**Finding a wanted formation energy among crystals that contain niobium**

Among 10 crystals that contain niobium, one with a formation energy of −2.6420 eV/atom is sought. The tolerance is 0.1000 eV/atom. Candidates are calculated one after the other with PBEsol in Quantum ESPRESSO 7.5. Each candidate already has a calculated mean nearest-neighbour distance. The values are as follows.

```
candidate	structure	mean nearest-neighbour distance (Å)
Nb2CN	Fd-3m	2.1902
TaNbO5	Cmcm	1.9039
Sc2TaNbO8	Immm	1.9913
Nb4Fe4Sb3As	P-43m	2.5102
NaNbSe3	R3c	2.5178
NbAl2Co	I-4m2	2.6892
HfTi2NbO8	P422	1.9210
TiNbAlC	P-6m2	2.3023
Ti3NbO8	Pmm2	1.8680
Na2TaNbO6	P4/m	2.0840
```

Earlier results for crystals that contain niobium show a trend. Those with a larger mean nearest-neighbour distance mostly have a higher formation energy. This guides the choice. The rule applies only to crystals that contain niobium. The first candidate is NbAl2Co. Its formation energy comes out at −0.2146 eV/atom. The result is above the target. So a crystal with a smaller mean nearest-neighbour distance comes next: Na2TaNbO6, at 2.0840 Å. It yields −2.6373 eV/atom. The match is found. The search ends here, after two runs.